The target is a volume per atom of 11.398 Å³ for TiSnN2 (R-3m), within 0.040 Å³, and the variable to adjust is the pressure. Each run was a calculation with PBEsol in VASP. Because the available runs cover just 0, 5, 10 and 15 GPa, the question can only be answered to the resolution of these settings.

The search began with a run at 0 GPa, giving 12.047 Å³. It is known that pressure lowers the volume per atom. As the result up to this point was too high, this pointed towards 10 GPa, which gave 11.421 Å³. This lies close enough to the target of 11.398 Å³, and the search was therefore stopped after two runs.